SiGe (wurtzite): tuning the density through the strain along [11-20] under uniaxial stress

Calculations with PBEsol in GPAW are used to find a strain along [11-20] under uniaxial stress for SiGe (wurtzite). At that setting, the density should equal 3.88 g/cm³ within 0.01 g/cm³. Only the settings -2.4, -1.2, 0, +1.2 and +2.4 % can be computed. Values between them are not available.

The first setting is 0 %. It gives 3.90 g/cm³.

So far the result is too high. It is known that stretching a crystal usually lowers its density. The search therefore moves to +2.4 %. The value there is 3.85 g/cm³.

Drawing a straight line through the last two points, we expect the target near +1.0 %. The run at +1.2 %, the nearest setting, gives 3.87 g/cm³.

That value falls within the tolerance, and the search stops here.